Which of the crystals of space group Immm has the desired minimum direct gap?

Out of 13 crystals of space group Immm, we look for a crystal whose minimum direct gap comes to 1.51 eV, allowing 0.04 eV. Its minimum direct gap is computed candidate by candidate with PBEsol in GPAW. The structures used here were not relaxed with the same method but had been relaxed beforehand with PBE.

We already have the mean atomic mass for all candidates, and it is listed below.

```
candidate  mean atomic mass (u)
Hf2SnO6                    63.5
Hf2TiO6                    55.6
Y2InN3                     55.8
Zr2TiO6                    36.3
TiSi3O8                    21.7
Zr3GeO8                    39.5
TiGe3O8                    32.8
HfSi2SnO8                  40.1
HfGe3O8                    43.7
HfSi3O8                    32.6
Si2GeSnO8                  31.3
Ag3BrCl2                   79.1
TiSn3O8                    44.3
```

In earlier results for crystals of space group Immm, a higher mean atomic mass has mostly been accompanied by a smaller minimum direct gap. We use this trend to decide which of the candidates to examine.

Taking TiSi3O8 first, we obtain 1.71 eV. Since the value lies above the target, we turn to a crystal with a higher mean atomic mass, namely Si2GeSnO8 with 31.3 u, and obtain 2.13 eV. The result for Si2GeSnO8 moved away from the target, against the rule of thumb, so the mean atomic mass is clearly not all that counts. The search continues nonetheless. Because the last value is too high, the next candidate should have a higher mean atomic mass. TiSn3O8, at 44.3 u, is chosen and yields 1.62 eV. Being above the target, the result points toward a higher mean atomic mass, so we calculate Hf2TiO6 (55.6 u) and find 1.61 eV. That result is too high, so a crystal with a higher mean atomic mass comes next: Y2InN3, whose mean atomic mass is 55.8 u. It gives 1.51 eV. Because this result meets the target of 1.51 eV within the tolerance, this crystal is the one the search was after.